# Setting the biaxial strain in the (010) plane to reach a wanted effective hole mass for GaInS3 (Cm)

The task: find the biaxial strain in the (010) plane at which GaInS3 (Cm) has an effective hole mass of 0.948 mₑ, give or take 0.009 mₑ. Each trial is an LDA calculation run in GPAW with local orbitals. Only the settings -0.75, 0, +0.75 and +1.5 % are open to us, so we work with these.

Run one is at 0 % and yields 0.879 mₑ.

That is too low. From one run we cannot tell which way to go, so we try +0.75 % next. It gives 0.921 mₑ.

The last two runs define a straight line that meets the target at around +1.23 %. At +1.5 %, the closest setting, we get 0.965 mₑ.

Settings +0.75 % and +1.5 % sit next to each other and bracket the target of 0.948 mₑ, but both results fall outside the tolerance. So there is no setting to report, only the closest one, +1.5 %, which gives 0.965 mₑ. Interpolating linearly between the two gives an estimate of about +1.21 %.